Among 10 crystals of four elements, we look for one with a maximum zone-centre phonon frequency without LO shift of 234.9 cm⁻¹, within 10.0 cm⁻¹. Each candidate is calculated in turn, using MACE-MPA-0 in MACE.

From earlier calculations, the candidates have these values of volume per atom:

| candidate | volume per atom (Å³) |
|---|---|
| ZnPb3Se2S2 (P3m1) | 32.69 |
| Al2Ga2InSb5 (Imm2) | 30.99 |
| Ru2W2Si7Ge (Pm) | 13.43 |
| NaLiIr2O4 (P2/m) | 10.89 |
| Fe3Rh3AsP2 (Pm) | 13.06 |
| In2BAsP2 (Imm2) | 22.01 |
| Ti2Pt2SiGe (Pmn2_1) | 15.44 |
| LaScB2O6 (R-3) | 12.05 |
| Li12Bi4SO11 (Amm2) | 13.19 |
| LuTlSeS (R3m) | 27.02 |

In earlier results for crystals of four elements, candidates with a larger volume per atom have mostly had a lower maximum zone-centre phonon frequency without LO shift, which points the search in a useful direction.

1. The first candidate is Li12Bi4SO11, with a maximum zone-centre phonon frequency without LO shift of 583.7 cm⁻¹.
2. The result lies above the target. We therefore move to In2BAsP2, with a larger volume per atom of 22.01 Å³, and obtain 500.1 cm⁻¹.
3. That is too high, so next we take a crystal with a larger volume per atom: Al2Ga2InSb5, whose volume per atom is 30.99 Å³. It gives 288.2 cm⁻¹.
4. To bring the value down, we pick ZnPb3Se2S2, whose volume per atom of 32.69 Å³ is larger. This yields 241.6 cm⁻¹.

Since the result lies within the tolerance, this is the crystal sought and no further candidates need checking.